**Search for the biaxial strain in the (001) plane at which Al3GaBi4 (P-43m) reaches a given strain normal to the plane**

For Al3GaBi4 (P-43m), the biaxial strain in the (001) plane is varied until the strain normal to the plane comes to -0.5 % within 0.1 %. Runs use SIESTA with PBE. The available settings are -1, -0.5, +0.5 and +1 %. Runs at other settings are not possible.

Run 1 at -0.5 %: 0.6 %.
With the value too high, the search moves toward +1 % because a crystal that is stretched in a plane usually gets thinner across it. That run gives -1.0 %.
A straight line through the last two runs reaches the target at about +0.53 %. The nearest available setting, +0.5 %, gives -0.5 %.
That is close enough to -0.5 %, and no further runs are made.